Which of 13 crystals that contain yttrium has a Debye temperature of 293.55 K, within 10.00 K? Candidates are calculated one after another with PET-OMat-S in UPET 0.3.1.

For each candidate, the mean nearest-neighbour distance from previous calculations is shown in the table below.

| candidate | structure | mean nearest-neighbour distance (Å) |
|---|---|---|
| YAl3 | Cu3Au type | 3.02 |
| YIn3N4 | Cmmm | 2.36 |
| Y4Sc3GaN8 | P2/m | 2.30 |
| YTiGa | P4/nmm | 2.86 |
| LuYZn17 | R3m | 2.63 |
| Y2ScInN4 | P2/m | 2.35 |
| YGaN2 | P-4m2 | 2.09 |
| Y2Sc4GaN7 | R3m | 2.29 |
| YB2 | P6/mmm | 2.17 |
| LiY2ZnIn2 | P-6m2 | 2.92 |
| Y3In4N7 | C2/m | 2.37 |
| YMgGe | P6_3/mmc | 2.85 |
| LaYCo6Sn4 | P6/mmm | 2.66 |

In choosing among the candidates, use is made of the observation that, for crystals that contain yttrium, a larger mean nearest-neighbour distance mostly goes with a lower Debye temperature. First, YIn3N4 is calculated. Its Debye temperature is 470.00 K. Since the value is too high, LaYCo6Sn4 is calculated next for its larger mean nearest-neighbour distance of 2.66 Å. The result is 366.13 K. The linear estimate based on the last two results is a mean nearest-neighbour distance of 2.87 Å. YTiGa, with 2.86 Å, is the closest candidate left, and 297.88 K is obtained. The crystal sought is thus identified after three runs.